Screening crystals of space group P2/m that contain sulfur by minimum direct gap

Calculations with Quantum ESPRESSO 7.5, using rev-vdW-DF2, are performed candidate by candidate in order to find which of 8 crystals of space group P2/m that contain sulfur has a minimum direct gap of 1.36 eV, within 0.03 eV. The table below gives the mean atomic mass of each candidate, which is known in advance.

| candidate | mean atomic mass (u) |
|---|---|
| GeSnSb8S14 | 67.26 |
| PtSnS4 | 73.67 |
| W2SeS3 | 90.47 |
| HfPtS4 | 83.64 |
| ZrPtS4 | 69.09 |
| TiPtS4 | 61.86 |
| GeSn3S8 | 57.10 |
| Hf3TiS8 | 69.98 |

The choice is guided by earlier results for crystals of space group P2/m that contain sulfur, in which the minimum direct gap is mostly larger where the mean atomic mass is higher.

The first candidate is GeSn3S8, whose minimum direct gap comes out at 0.89 eV. The value lies below the target, and Hf3TiS8, whose mean atomic mass of 69.98 u is higher, is tried next. The result is 0.70 eV. With Hf3TiS8, the value has moved in the wrong direction, so factors other than the mean atomic mass must play a part. The search goes on. As the result falls short of the target, the next candidate should have a higher mean atomic mass. HfPtS4, with 83.64 u, yields 0.90 eV. This is too low, so a crystal with a higher mean atomic mass is taken next: W2SeS3, whose mean atomic mass is 90.47 u. It gives 1.38 eV. As the value lies within the tolerance of the target, this crystal is the one sought, found after four runs.